Search among films with (11-20) faces for a specified ionisation energy

A crystal with an ionisation energy of 5.033 eV, within a tolerance of 0.050 eV, is sought among 14 films with (11-20) faces. Calculations are performed one crystal at a time, with LDA in CP2K 2026.2.

The following values of band gap were taken from earlier calculations on the candidates.

| candidate | crystal structure | film | band gap (eV) |
|---|---|---|---|
| CdZnS2(11-20) | P3m1 | 3.9 Å | 2.7 |
| Zn2SeS(11-20) | R3m | 5.8 Å | 2.0 |
| MgZnSeS(11-20) | P3m1 | 6.1 Å | 2.6 |
| Cd2TeSe(11-20) | R3m | 6.7 Å | 1.4 |
| GaInSb2(11-20) | P3m1 | 6.7 Å | 0.4 |
| Cd2SeS(11-20) | P3m1 | 4.2 Å | 2.3 |
| Pb2SeS(11-20) | R3m | 4.2 Å | 1.4 |
| ZnHgSe2(11-20) | R3m | 10.4 Å | 0.9 |
| CdHgSeS(11-20) | R3m | 4.2 Å | 1.6 |
| AlN(11-20) | wurtzite | 9.3 Å | 3.2 |
| Al2CS(11-20) | R3m | 6.9 Å | 1.1 |
| GeSnTeS(11-20) | R3m | 4.2 Å | 0.9 |
| GeTe(11-20) | – | 8 Å, Ge at the surface | 0.8 |
| In2AsP(11-20) | P3m1 | 8.4 Å | 1.3 |

In earlier results for films with (11-20) faces, the band gap and the ionisation energy mostly rise together: a larger band gap goes with a higher ionisation energy. This trend is used in selecting the next candidate.

1. Starting with AlN(11-20), a value of 6.043 eV was obtained.
2. Since the value was above the target, Cd2TeSe(11-20) was tried next, with a smaller band gap of 1.4 eV. The result was 5.520 eV.
3. As the last result is too high, GeTe(11-20), with a smaller band gap (0.8 eV), was calculated next and gave 5.096 eV.
4. To bring the value down, the search moved to a smaller band gap: GaInSb2(11-20), with 0.4 eV, gave 5.043 eV.

A suitable crystal has been found in GaInSb2(11-20), with 5.043 eV, after four runs in total.